The biaxial strain in the (0001) plane at which the density of Al2InN3 (P3m1) reaches 5.08 g/cm³, within 0.02 g/cm³, is sought. It is determined by calculations with PBEsol in Quantum ESPRESSO. The available settings are restricted to -3, -1.5, 0, +1.5 and +3 %.

The search is begun at 0 %, where 4.84 g/cm³ is found. A value that is too low has been obtained up to this point. Given that stretching a crystal usually lowers its density, the next run is made at −3 %. The result is 5.08 g/cm³. Agreement with the target within the tolerance is reached, and the search is closed, two runs having been made.